We have 14 crystals of space group P-6m2 that contain sulfur. We want one whose formation energy is −0.9235 eV/atom, give or take 0.0400 eV/atom. The formation energy comes from MACE-MPA-0+D3(BJ) calculations in MACE, one crystal after another.

Here is the volume per atom for each candidate, taken from earlier calculations.

```json
[
  {"candidate": "GaInSeS", "volume per atom (Å³)": 25.98},
  {"candidate": "WMoS4", "volume per atom (Å³)": 17.87},
  {"candidate": "GaS", "volume per atom (Å³)": 22.06},
  {"candidate": "WMoTe2S2", "volume per atom (Å³)": 20.79},
  {"candidate": "MoSnS4", "volume per atom (Å³)": 19.45},
  {"candidate": "Mo2SeS3", "volume per atom (Å³)": 18.35},
  {"candidate": "AlGaIn2S6", "volume per atom (Å³)": 20.59},
  {"candidate": "In2SeS", "volume per atom (Å³)": 28.74},
  {"candidate": "Mo2TeS3", "volume per atom (Å³)": 19.05},
  {"candidate": "Y4As2S3", "volume per atom (Å³)": 24.98},
  {"candidate": "W2SeS3", "volume per atom (Å³)": 18.54},
  {"candidate": "NaLiS2", "volume per atom (Å³)": 18.42},
  {"candidate": "Hf2SO", "volume per atom (Å³)": 13.92},
  {"candidate": "In4SeS3", "volume per atom (Å³)": 27.97}
]
```

Among crystals of space group P-6m2 that contain sulfur, earlier results link volume per atom and formation energy: those with a larger volume per atom mostly have a higher formation energy. This helps us pick.

1. The search begins with WMoTe2S2, which gives −0.5310 eV/atom.
2. Too high. We move to a smaller volume per atom and pick WMoS4, whose volume per atom is 17.87 Å³. This gives −0.9724 eV/atom.
3. A straight line through the last two results reaches the target at a volume per atom near 18.19 Å³. The closest candidate still left is Mo2SeS3 (18.35 Å³), which gives −0.9117 eV/atom.

So this is the crystal we were looking for.